## Searching among crystals that contain aluminium for a given formation energy

Which of 10 crystals that contain aluminium has a formation energy of -0.650 eV/atom, to within 0.100 eV/atom? To answer this, the formation energy is calculated for one candidate at a time, with SevenNet-l3i5+D3(BJ) in SevenNet 0.13.0.

The table below lists the mean nearest-neighbour distance of each candidate, taken from earlier calculations.

```
candidate           mean nearest-neighbour distance (Å)
Al2GaSb3 (Imm2)                                  2.6418
Al4Se3S (P3m1)                                   2.4213
Al4Te2SeS (P3m1)                                 2.5249
AlP (wurtzite)                                   2.3592
GaAlP2 (R3m)                                     2.3512
RbHf2AlO6 (P4/mmm)                               2.0271
Al2GaInSbAs3 (Cm)                                2.5130
ScAlGa2N4 (P-42m)                                1.9433
LaSc2AlO6 (R3)                                   2.0040
AlInPO5 (P1)                                     1.6873
```

The choice is guided by earlier results for crystals that contain aluminium, in which those with a larger mean nearest-neighbour distance mostly have a higher formation energy as well. First, RbHf2AlO6 is calculated, giving -2.958 eV/atom. As the result lies below the target, the next choice is Al2GaSb3, with a larger mean nearest-neighbour distance of 2.6418 Å. It gives -0.087 eV/atom. From the last two results, a straight line suggests a mean nearest-neighbour distance of about 2.5213 Å. The remaining candidate closest to this is Al4Te2SeS (2.5249 Å), giving -0.479 eV/atom. The last two results, taken on a straight line, point to a mean nearest-neighbour distance of about 2.4739 Å. We therefore take Al2GaInSbAs3, whose mean nearest-neighbour distance of 2.5130 Å is nearest, and obtain -0.238 eV/atom. The result for Al2GaInSbAs3 moved away from the target, against the rule of thumb, so mean nearest-neighbour distance is not all that counts. The search goes on. As the result lies above the target, the next choice is Al4Se3S, with a smaller mean nearest-neighbour distance of 2.4213 Å. It gives -0.717 eV/atom. This crystal is therefore the one we were looking for, and no further candidates need checking.